### Adjusting strain along [0001] under uniaxial stress to reach a target uniaxial stress in Al2Ga3As4P (R3m)

Target for this series: a uniaxial stress of -2.70 GPa for Al2Ga3As4P (R3m), within 0.30 GPa, by adjusting the strain along [0001] under uniaxial stress. Calculations are done with PBE in VASP. No settings other than -2, -1, +1 and +2 % could be computed in this series.

The first run, at +2 %, gave 2.48 GPa. The present result is too high, and because more stretching needs more tensile stress, the appropriate side of the range is clear. The next run, at +1 %, returned 1.26 GPa. A linear estimate from the last two results places the target near -2.2 %. The run at -2 %, the closest setting available, gave -2.59 GPa. The target is thus met within the tolerance, and the search concludes.